The electron affinity of GaAlAs2 (R3m) should come to 4.386 eV, within 0.020 eV. I searched for the thickness of a film with (11-20) faces that does this, using PBE+D3(BJ) in GPAW. Before these runs, the structures were relaxed with a different method, PBEsol. The calculations can only be done at 6, 10, 14 and 18 Å, so those are the values to pick from.

I began with a run at 18 Å. It came out at 4.218 eV.
The value from the first run was too low, and that run already used an extreme setting. So the search can only go one way. 14 Å comes next and gives 4.327 eV.
Still short of the target, though the direction was right. I tried 6 Å next. The result was 4.933 eV.
The runs at 6 Å and 14 Å bracket the target. Next was 10 Å, in between. That gave 4.374 eV.
This lies within the tolerance of the target. The search took four runs.